Our goal is a crystal with a density of 3.6 g/cm³, allowing 0.1 g/cm³ either way. There are 10 crystals of space group P-43m to choose from, and each calculation, done with PBE in Quantum ESPRESSO, covers one of them. We already know the mean atomic mass of every candidate, as listed below.

| candidate | mean atomic mass (u) |
|---|---|
| Si3Ge5 | 55.9 |
| In4SbAs3 | 100.7 |
| ZnCd3O4 | 58.3 |
| MgZn3O4 | 35.6 |
| In4PN3 | 66.5 |
| B4Sb3As | 60.4 |
| Y4Sb2Se3 | 92.9 |
| Al4SbP3 | 40.3 |
| LiBF4 | 15.6 |
| Si3C5 | 18.0 |

For crystals of space group P-43m, earlier results show the mean atomic mass and the density mostly rising together, so a higher mean atomic mass suggests a higher density. That guides our choice.

Our first calculation is for ZnCd3O4, and it gives a density of 6.2 g/cm³. That's above the target. Next is LiBF4, whose mean atomic mass is lower at 15.6 u, and it gives 2.5 g/cm³. From the last two results, a straight line points to a mean atomic mass of about 28.3 u. Among those left, MgZn3O4 is closest with 35.6 u. The calculation gives 4.8 g/cm³. Using a linear estimate through the last two points, we aim for a mean atomic mass of about 25.2 u. That leads us to Si3C5, with 18.0 u, and the result is 3.2 g/cm³. At this point the exercise has a clear outcome. Following the rule, the wanted crystal should have a mean atomic mass from 18.0 u to 35.6 u, but no untried candidate lies in that interval. Of the crystals we did compute, Si3C5 came nearest, with 3.2 g/cm³. In all, the search took four runs.